This page records a search for the pressure that brings the mean nearest-neighbour distance of SiGePb2C4 (P3m1) to 1.988 Å (tolerance 0.003 Å), using PBE as implemented in VASP. Only the following settings can be computed: 0, 5, 10 and 15 GPa.

At 0 GPa, the initial calculation yields 2.027 Å. So far the value is too high. It is known that pressure usually brings the atoms closer together. The search therefore continues with 5 GPa, and the result is 2.005 Å. A linear estimate from the last two results places the target near 8.9 GPa, so the next run is made at 10 GPa, yielding 1.986 Å. This result is close enough to the target, within the stated tolerance, and the search ends at this point.